# Memo: volume per atom requirement and candidate selection among crystals that contain aluminium

To find which of 10 crystals that contain aluminium reaches a volume per atom of 11.9 Å³ (within 0.7 Å³), candidates were run one by one with MACE-MPA-0 in MACE. For guidance, the table gives the already known mean atomic mass of every candidate.

| candidate | structure | mean atomic mass (u) |
|---|---|---|
| AlCuO2 | R3m | 31 |
| Al2GaInP4 | P3m1 | 45 |
| Ga3AlAs4 | R3m | 67 |
| Al2O3 | R-3c | 20 |
| AlGaIn2O4 | P-6m2 | 49 |
| Al8In2Sb5P5 | Cm | 60 |
| AlGa2In3P6 | Cm | 58 |
| ScAlAg2 | Heusler | 72 |
| Al2GaIn3Sb3As3 | Pm | 88 |
| AlGaIn2Sb4 | Pm | 102 |

Guided by earlier results for crystals that contain aluminium, where a higher mean atomic mass mostly came with a larger volume per atom, the search picks candidates accordingly.

The first candidate is Al2O3, and its volume per atom comes out as 8.7 Å³. Too low. Moving to a higher mean atomic mass, the next candidate is AlCuO2 (31 u), which gives 11.6 Å³. Since this crystal fits, the search stops after two runs.